# Screening films with (11-20) faces that contain sulfur for a given ionisation energy

The aim is to find, among 13 films with (11-20) faces that contain sulfur, one with an ionisation energy of 5.986 eV (tolerance 0.100 eV). Each candidate is calculated in turn with PBEsol in the unnamed code. From earlier calculations, the candidates have the following band gaps:

<table>
<tr><th>candidate</th><th>crystal structure</th><th>film</th><th>band gap (eV)</th></tr>
<tr><td>Hg5Te2Se2S(11-20)</td><td>R3m</td><td>8.8 Å</td><td>0.605</td></tr>
<tr><td>ZnS(11-20)</td><td>R3m</td><td>7.6 Å</td><td>2.614</td></tr>
<tr><td>Hg2SeS(11-20)</td><td>P3m1</td><td>8.5 Å</td><td>0.771</td></tr>
<tr><td>CaFeSO(11-20)</td><td>P6_3mc</td><td>7.5 Å</td><td>0.174</td></tr>
<tr><td>Be2CdHgS4(11-20)</td><td>P3m1</td><td>7.5 Å</td><td>1.827</td></tr>
<tr><td>VTl2CS(11-20)</td><td>P-6m2</td><td>3.5 Å</td><td>0.332</td></tr>
<tr><td>Mg2Zn2CdS5(11-20)</td><td>R3m</td><td>3.9 Å</td><td>2.569</td></tr>
<tr><td>Zn5Te3S2(11-20)</td><td>R3m</td><td>8.2 Å</td><td>1.835</td></tr>
<tr><td>MgZn2CdS4(11-20)</td><td>P3m1</td><td>7.8 Å</td><td>2.431</td></tr>
<tr><td>MgZn4SeS4(11-20)</td><td>R3m</td><td>7.7 Å</td><td>2.422</td></tr>
<tr><td>ScTlS2(11-20)</td><td>P6_3/mmc</td><td>5.6 Å</td><td>1.170</td></tr>
<tr><td>Zn2Cd3Te3S2(11-20)</td><td>R3m</td><td>4.3 Å</td><td>2.212</td></tr>
<tr><td>MgZn4Se4S(11-20)</td><td>R3m</td><td>4.0 Å</td><td>2.510</td></tr>
</table>

Following earlier results for films with (11-20) faces that contain sulfur, in which a larger band gap mostly came with a higher ionisation energy, the choice is made accordingly.

For MgZn2CdS4(11-20), the first candidate, the result is 6.147 eV. Above the target, hence Zn2Cd3Te3S2(11-20) next, whose band gap of 2.212 eV is smaller. Result: 5.618 eV. A straight line through the last two results puts the target at a band gap of about 2.364 eV. Closest among those left is MgZn4SeS4(11-20) (2.422 eV), which gives 5.976 eV. This lies close enough to the target of 5.986 eV, which makes this crystal the answer.